### Which of the crystals of the CsCl type has the wanted lattice parameter a?

Task: among 13 crystals of the CsCl type, find one with a lattice parameter a of 2.932 Å, within 0.010 Å. Each candidate is calculated separately with PBEsol+D3(BJ)+ATM in GPAW. Known in advance is the mean atomic mass of each candidate, as listed here:

| candidate | mean atomic mass (u) |
|---|---|
| MnRh | 79 |
| TiNi | 53 |
| InRh | 109 |
| AlRu | 64 |
| TiRh | 75 |
| AlRh | 65 |
| AlCu | 45 |
| AlPt | 111 |
| NbRu | 97 |
| AlNi | 43 |
| TiAu | 122 |
| RbAu | 141 |
| InPd | 111 |

Among crystals of the CsCl type, earlier results show that a higher mean atomic mass mostly goes with a larger lattice parameter a. We use this to choose the next candidate.

The search begins with TiNi, whose lattice parameter a is 2.945 Å.

The result is too high, so the search moves to a lower mean atomic mass. For AlCu, with 45 u, the value is 2.932 Å.

That is within the tolerance, so this crystal is the answer, found after two runs.